Target for CdS (zinc blende): density of 4.594 g/cm³, tolerance 0.008 g/cm³. The setting varied is biaxial strain in the (111) plane. Calculations use PBE in the unnamed plane-wave code. We can compute at -0.75, 0, +0.75 and +1.5 %, and at no setting in between.

The first calculation, at -0.75 %, returns 4.651 g/cm³. Current result: too high. Because stretching a crystal usually lowers its density, 0 % is the setting to try next. The run gives 4.610 g/cm³. Continuing past the last setting, +0.75 % gives 4.569 g/cm³. Between 0 % and +0.75 % there is no further setting, and neither hits 4.594 g/cm³ within tolerance. Best result: 0 %, at 4.610 g/cm³. Interpolating linearly between the two gives about +0.29 % for the target.